## Search among crystals of three elements for a target bulk modulus

This memo sets out a search among 12 crystals of three elements for a bulk modulus of 73.02 GPa within 2.00 GPa, calculating one candidate at a time with PBEsol in SIESTA.

The mean nearest-neighbour distance of each candidate is known from earlier calculations and is listed below.

```
candidate                 mean nearest-neighbour distance (Å)
GeSnS2 (Cm)                                            2.7348
Li4Mg3Bi (Im-3m)                                       2.9676
YPdSb (half-Heusler)                                   2.8263
KMgF3 (cubic perovskite)                               2.1730
Mg2CdAu (Heusler)                                      2.8927
AgInTe2 (R-3m)                                         2.9453
Mg3AsP (Cmme)                                          2.6292
HfZn3Ga3 (R-3m)                                        2.7422
ZrPtSi (half-Heusler)                                  2.6334
Ca3AuN (Pm-3m)                                         2.5806
Li2InPb (Heusler)                                      2.9738
Ba3SeS2 (P-6m2)                                        3.1933
```

Among crystals of three elements, a larger mean nearest-neighbour distance has generally gone with a lower bulk modulus in earlier results, and the search is steered accordingly.

1. Li4Mg3Bi was calculated first and gives 29.38 GPa.
2. This is below the target, so a crystal with a smaller mean nearest-neighbour distance was chosen next: ZrPtSi, whose mean nearest-neighbour distance is 2.6334 Å. It gives 174.47 GPa.
3. From the last two results, a linear estimate puts the target at a mean nearest-neighbour distance of roughly 2.8671 Å. Among those left, Mg2CdAu is nearest with 2.8927 Å. It yielded 72.04 GPa.

This crystal meets the requirement, and no further candidates need checking.